Which isotropic strain gives LiF (rock salt) the wanted band gap

The band gap of LiF (rock salt) is to be brought to 8.56 eV (tolerance 0.05 eV) by varying the isotropic strain. Each run uses PBEsol in the unnamed plane-wave code. Available settings for the runs: -3, -2.5, -1, -0.5, 0, +0.5, +1, +1.5, +2, +2.5 and +3 %. No other values can be run.

At 0 % the first run gives 9.05 eV. The value is above the target, and the direction is not yet known. Second run at -1 % gives 9.32 eV. From a linear estimate through the last two points, the target lies at about +1.81 %. The nearest setting available is +2 %, which gives 8.54 eV. The target was 8.56 eV, and this result is within tolerance. Done.